At what biaxial strain in the (0001) plane does the in-plane stress of ScCo4Si (P-6m2) reach -6.146 GPa, within 0.600 GPa? Calculations with PBE in GPAW 26.7.0 are used to answer this. Results can be obtained at -2.4, -1.2, +1.2 and +2.4 % and at no other setting.

The search begins at +2.4 %, which gives 5.790 GPa.

Given that more stretching needs more tensile stress, a value that is too high points towards -1.2 %. The run at that setting gives -3.017 GPa.

Drawing a straight line through the two latest results gives roughly -2.5 %. The run is made at -2.4 %, the nearest available, and returns -6.395 GPa.

The result meets the target within the tolerance, and the search stops here, after three runs.